Question: which of 12 crystals of space group Amm2 has a density of 3.231 g/cm³, within 0.200 g/cm³? The density is calculated with rev-vdW-DF2 in VASP, one candidate at a time.

Below, the mean atomic mass of each candidate, known in advance.

\begin{tabular}{lr}
\hline
candidate & mean atomic mass (u) \\
\hline
MoTeO6 & 39.94 \\
Sn6Se5S & 94.93 \\
NbAlF8 & 27.19 \\
AgAu3C8 & 66.24 \\
SnPbNF & 89.73 \\
Ti4TeSe3C2 & 58.00 \\
AlB5As6 & 44.21 \\
SnPbTeS & 121.39 \\
Ti4Te3SeC2 & 67.73 \\
HgAsI2N & 108.66 \\
MgFeSn2H6 & 32.36 \\
ScB5P6 & 23.74 \\
\hline
\end{tabular}

The choice is guided by earlier results for crystals of space group Amm2: a higher mean atomic mass has mostly come with a higher density.

First up is SnPbTeS, at 6.848 g/cm³. The result is too high. Next comes Ti4TeSe3C2, whose mean atomic mass is lower (58.00 u). It gives 4.753 g/cm³. To come down, the next choice is MgFeSn2H6, whose mean atomic mass of 32.36 u is lower. It gives 4.735 g/cm³. This is too high. The next candidate should have a lower mean atomic mass. ScB5P6, at 23.74 u, gives 2.428 g/cm³. Linear estimate: a mean atomic mass of about 26.74 u. Nearest remaining candidate NbAlF8 (27.19 u), result 3.329 g/cm³. The result meets the target of 3.231 g/cm³, which ends the search with this crystal.